At which share of Pd replaced by Au does the mean nearest-neighbour distance of CaPd2Si2 (Fmmm) reach 2.601 Å, within 0.001 Å? Calculations with PBE in CP2K answer this. The calculations can be done at 0, 25, 50, 75 and 100 % only.

We start at 0 %. The result is 2.591 Å. The search started from an extreme setting. That run gave a value that was too low. All remaining settings therefore lie on one side. The next choice was 25 %, which gave 2.592 Å. The last step went the right way but not far enough. So the next run is at 75 %, further on. It gives 2.603 Å. Since the target lies between the results at 25 % and 75 %, we choose 50 %. This gives 2.601 Å. The result lies within the tolerance. No further runs are needed.

The following table gives every run, in the order of calculation.

```
share replaced (%)  mean nearest-neighbour distance (Å)
0                                                 2.591
25                                                2.592
75                                                2.603
50                                                2.601
```